Locating a target mean nearest-neighbour distance among crystals that contain sulfur

To identify which of 9 crystals that contain sulfur reaches a mean nearest-neighbour distance of 3.052 Å, within 0.030 Å, the candidates are calculated in turn with PBEsol in the unnamed code.

The mean atomic mass of each candidate is already known and is listed below.

```
candidate          mean atomic mass (u)
Pb8Te4Se3S (C2/m)                 152.3
NbAgS3 (R3)                        59.4
LiBiS3 (R-3c)                      62.4
TaVS5 (P-1)                        56.0
Pb6Te3Se2S (Pmm2)                 151.3
ZnHgPb2S4 (Cm)                    101.1
ZnGa2CdCu2S6 (P1)                  53.1
GaAuS2 (I-42d)                     82.7
Ag4As4Se7S (R3m)                   82.3
```

Earlier results for crystals that contain sulfur indicate that a higher mean atomic mass mostly comes with a larger mean nearest-neighbour distance, and the candidates are chosen with this in mind.

1. A mean nearest-neighbour distance of 2.254 Å is obtained for the first candidate, TaVS5.
2. The result falls short of the target, and a candidate with a higher mean atomic mass is therefore chosen, namely Pb6Te3Se2S (151.3 u). It yields 3.062 Å.

This crystal is therefore the one sought, and the search is ended.